We look for the biaxial strain in the (0001) plane that gives ZrNb3C4 (R-3m) a density of 7.374 g/cm³, within 0.030 g/cm³, using PET-OMAD-S calculations in UPET. The available runs cover -3, -1.5, 0, +1.5 and +3 % and nothing in between.

At -3 %, the first calculation yields 7.881 g/cm³. The value so far is too high. Since stretching a crystal usually lowers its density, the next setting to try is 0 %, which gives 7.611 g/cm³. A linear estimate from the last two results points to about +2.6 %. We run the nearest available setting, +3 %, and get 7.354 g/cm³. This lies close enough to the target to end the search.